## The strain along [001] under uniaxial stress at which WSi2 (I4/mmm) attains a prescribed electron mean free path at 300 K

We determine the strain along [001] under uniaxial stress for which the electron mean free path at 300 K of WSi2 (I4/mmm) comes to 32.6 nm, within 2.0 nm, by a sequence of calculations with PBEsol in the unnamed plane-wave code. At settings other than -1.5, 0, +1.5 and +3 %, no runs could be done.

The search begins at +1.5 %, where the result is 37.8 nm.

The value lies above the target. To establish the direction of change, a further run is made at -1.5 %, which yields 50.4 nm.

A linear estimate from the last two results places the target near +2.7 %. The run is made at +3 %, the closest available setting, and yields 29.6 nm.

No available setting meets the tolerance. The target of 32.6 nm lies between the results for the neighbouring settings +1.5 % and +3 %, of which +3 % comes closer, at 29.6 nm. A straight line through the two results reaches the target near +2.5 %.